To find a maximum atomic spin moment of 2.9 μB, within 0.1 μB, among 11 crystals that contain thallium, we calculate the maximum atomic spin moment of single candidates in turn, with PBE in VASP.

For each candidate, the table lists the mean nearest-neighbour distance from earlier calculations.

```
candidate   structure  mean nearest-neighbour distance (Å)
PrTl3      Cu3Au type                               3.4349
K2VTlF6         Fm-3m                               2.2824
GdTl3      Cu3Au type                               3.3986
Cs2TlMoF6       Fm-3m                               2.4011
TlFe3Te3       P6_3/m                               2.7132
TlCo2S2        I4/mmm                               2.4397
CrTlS2            R3m                               2.5870
Cr2TlCo       Heusler                               2.7276
Cs2TlNiF6       Fm-3m                               2.2700
Cs2VTlF6        Fm-3m                               2.3178
ErTlTeSe          R3m                               3.0704
```

Earlier results for crystals that contain thallium show that those with a larger mean nearest-neighbour distance mostly have a larger maximum atomic spin moment. We use this to guide the choice.

Starting with GdTl3, we obtain 6.8 μB. The result is above the target. We therefore try Cs2VTlF6, with a smaller mean nearest-neighbour distance of 2.3178 Å, and obtain 1.9 μB. Joining the last two results by a straight line, we expect the target at a mean nearest-neighbour distance near 2.5384 Å. The closest remaining candidate is CrTlS2 (2.5870 Å), which gives 2.8 μB. That is close enough to the target of 2.9 μB, so this crystal is our answer.